**Tuning TaVO4 (I4_1md) to a chosen mean nearest-neighbour distance by varying the biaxial strain in the (001) plane**

The question here is at which biaxial strain in the (001) plane the mean nearest-neighbour distance of TaVO4 (I4_1md) reaches 1.9452 Å, within 0.0020 Å. We answer it with PBEsol calculations in VASP. Runs can be done at -2, -1, 0, +1 and +2 %, but not at any setting in between or beyond.

Our starting point is +1 %, which gives 1.9784 Å. So far the value is too high. Since stretching a crystal usually moves its atoms apart, the next setting to try is -1 %, which gives 1.9578 Å.

A straight line through the last two runs reaches the target at about -2.2 %. The nearest available setting is -2 %, which gives 1.9453 Å. This result is close enough, so no further runs are needed.